At what pressure does the lattice parameter b of B3AsP2 (Pmm2) reach 9.69 Å, within 0.01 Å? Calculations with PBEsol in VASP were used to find out. Bear in mind that we can only look at 0, 4, 8 and 16 GPa, since those are the settings for which runs can be done here.

The first run, at 0 GPa, gives 9.77 Å. The value so far is too high. Since pressure usually shortens the lattice parameters, the next setting to try is 8 GPa, which gives 9.62 Å. A straight-line estimate through the last two runs lands at about 4.3 GPa. Since 4 GPa is the nearest available setting, that was run next, giving 9.69 Å. That is close enough to the target of 9.69 Å, and the search ends.